Locating the pressure that yields a desired density for PbTe (CsCl type)

For PbTe (CsCl type), we vary the pressure until the density matches 9.310 g/cm³ to within 0.040 g/cm³, calculated with r2SCAN in VASP 6.6.1. Runs can be carried out only at 0, 1.5, 3 and 4.5 GPa, with no intermediate settings.

We start at 1.5 GPa and obtain 9.062 g/cm³. 3 GPa is chosen next because the value is too low and pressure raises the density. This run gives 9.321 g/cm³. The search is complete after two runs, since this value matches the target within the tolerance.